We determine the share of S replaced by Se at which ZrS2 (CdI2 type) attains a mean nearest-neighbour distance of 2.60 Å to within 0.01 Å, using r2SCAN+D3(BJ) in the unnamed plane-wave code. Only the settings 0, 16.7, 50, 83.3 and 100 % are admissible for the calculations.

We start at 0 % and obtain 2.56 Å.

The opening run at the edge of the range produced a value that is too low. With one side excluded, the search continues at 16.7 %, which yields 2.58 Å.

The change was in the right direction but too small. Moving further, to 83.3 %, yields 2.63 Å.

Drawing a straight line through the last two results points to about 43 %. The run at 50 %, closest to this, gives 2.60 Å.

No further adjustment is required, as this result meets the tolerance.